The volume per atom of SiC (P3m1) as a function of pressure

The question is at which pressure the volume per atom of SiC (P3m1) reaches 10.00 Å³, within 0.02 Å³. Calculations with PET-MAD-S 1.6 in UPET answer it. Calculations are available only at 0, 2.5, 5 and 7.5 GPa, so the answer must be chosen from these settings.

Starting at 0 GPa gives 10.35 Å³. It is known that pressure lowers the volume per atom. The present value is too high, so the search moves to 2.5 GPa and obtains 10.23 Å³.

From a linear estimate based on the last two runs, the target should lie near 7.3 GPa. The run at 7.5 GPa, the nearest available setting, gives 10.00 Å³. The target is reached at 7.5 GPa, where the value is 10.00 Å³. In all, three runs were needed.